The aim of this search is to find the biaxial strain in the (001) plane at which the volume per atom of Zr2HfNbO8 (Pmm2) reaches 11.228 Å³, within 0.030 Å³. Each run is a MACE-MPA-0 calculation in MACE. No run can be made at settings other than -1, 0, +1 and +2 %.

The search starts at +1 %, where the result is 11.569 Å³. So far the value is too high. It is known that stretching a crystal usually gives it more volume, and this points to -1 % as the next setting. The run there returns 11.238 Å³. That is close enough to the target of 11.228 Å³, and the search stops after two runs.